This section follows a search through 15 crystals that contain selenium for a minimum direct gap of 1.212 eV, with a tolerance of 0.060 eV, where each candidate was calculated in turn with optPBE-vdW in VASP 6.6.1.

Previous calculations supply the volume per atom for all candidates, listed in the table that follows.

| candidate | structure | volume per atom (Å³) |
|---|---|---|
| Sn3SeS5 | R3 | 24.86 |
| Hf3SeS5 | R3 | 23.71 |
| Pb3Te2Se | P-3m1 | 34.02 |
| Sb2TeSe2 | R3m | 30.43 |
| PdSe2 | P2_1/c | 23.41 |
| Zn3Be2Se4S | I-4m2 | 20.59 |
| ZnCuAgSiSe4 | I-4 | 23.76 |
| Sc2TeSe2 | R3m | 26.74 |
| Zr3SeS5 | R3 | 24.15 |
| Sn3TeSe5 | R3 | 28.90 |
| ScGe2BiSe5 | R3m | 26.82 |
| MgCuAgSiSe4 | I-4 | 24.46 |
| MoSe2 | R3m | 21.66 |
| MgCdSe2 | R3m | 28.53 |
| ZnAlPSe | R3m | 22.26 |

Earlier results for crystals that contain selenium show that those with a larger volume per atom mostly have a smaller minimum direct gap, and this guided the choice of candidates. The first candidate is Zr3SeS5, whose minimum direct gap comes out as 1.310 eV. Being too high, the result leads to Sn3SeS5, a candidate with a larger volume per atom of 24.86 Å³. Its calculation gives 1.244 eV. The value is close enough to 1.212 eV to identify this crystal as the one sought, after two runs.